# Searching crystals that contain hafnium for a chosen bulk modulus

We have 13 crystals that contain hafnium and want one whose bulk modulus is 106.95 GPa, plus or minus 6.00 GPa. One candidate at a time, we calculate it with PET-OMat-S in UPET. Earlier calculations give us the mean nearest-neighbour distance for each candidate. They are collected here:

\begin{tabular}{lrr}
\hline
candidate & structure & mean nearest-neighbour distance (Å) \\
\hline
Hf2Ti2NbN5 & R3m & 2.19 \\
HfTaFe4 & P6\_3mc & 2.55 \\
Zr7HfC5N3 & Cm & 2.31 \\
HfTi3Si8 & C222 & 2.56 \\
Hf2Ta2NbCN4 & Cm & 2.18 \\
HfTaNb2N4 & Pmm2 & 2.22 \\
Hf2SiN3 & C2/m & 2.06 \\
Hf3Fe8W & P3m1 & 2.54 \\
ZrHfNbN3 & P3m1 & 2.24 \\
HfTiV2C2N2 & P4/mmm & 2.08 \\
Hf6C5 & C2/m & 2.24 \\
KLiHfN2 & P-4m2 & 2.25 \\
HfCu & CsCl type & 2.80 \\
\hline
\end{tabular}

Among crystals that contain hafnium, a larger mean nearest-neighbour distance has mostly gone with a lower bulk modulus in earlier results, so we can use the mean nearest-neighbour distance as a guide.

1. So we try Hf2SiN3 first, and the bulk modulus is 235.38 GPa.
2. Too high. We go to a larger mean nearest-neighbour distance and take Zr7HfC5N3, whose mean nearest-neighbour distance is 2.31 Å. That gives 226.81 GPa.
3. The value is above the target, so we move to HfTaFe4, with its larger mean nearest-neighbour distance of 2.55 Å. It gives 109.72 GPa.

This result falls within the tolerance, which makes this crystal the one being looked for.